### Picking from crystals that contain oxygen the crystal closest to a target density

Target: a density of 6.687 g/cm³, give or take 0.100 g/cm³. Candidates: 11 crystals that contain oxygen. Method: PBEsol in GPAW, one crystal per run.

The mean atomic mass is known for all candidates. Here it is:

```
candidate           mean atomic mass (u)
NaScTi2O6 (P4/mmm)                 25.97
Na3CuO2 (Ibam)                     27.42
BaSrHfTiO6 (F-43m)                 54.73
ZrHfC2O8 (I-4m2)                   35.14
InPO4 (P3_121)                     34.96
ZnSbAsO (P4/nmm)                   69.52
ScIn3O6 (R3)                       48.54
TaFePb2O6 (Pmma)                   74.72
MoTe2O9 (P4/mmm)                   41.26
Na4CuO3 (Cc)                       25.44
PbCO3 (Pnma)                       53.44
```

Among crystals that contain oxygen, a higher mean atomic mass has mostly gone with a higher density in earlier results, so the search uses that.

Na3CuO2 first. Its density is 3.346 g/cm³. The value falls short. A higher mean atomic mass should help, so PbCO3, at 53.44 u. It gives 6.690 g/cm³. That settles it. This crystal is the one looked for.